### Which pressure gives MoC (WC type) the mean nearest-neighbour distance I wanted

At what pressure does MoC (WC type) reach a mean nearest-neighbour distance of 2.1936 Å, within 0.0010 Å? I worked it out with RPBE calculations in SIESTA. Runs are only possible at 0, 3, 6, 9 and 12 GPa, so I'll stick to those.

First I tried 0 GPa. That gives 2.2053 Å. At this point the value is too high. Since pressure usually brings the atoms closer together, I moved to 3 GPa, which gave 2.1988 Å. Fitting a straight line to the last two points puts the target near 5.4 GPa, so I ran the closest available setting, 6 GPa, and got 2.1929 Å. That falls inside the tolerance, and the search took three runs in total.

I've put every run from above into the table below, in chronological order.

```
pressure (GPa),mean nearest-neighbour distance (Å)
0,2.2053
3,2.1988
6,2.1929
```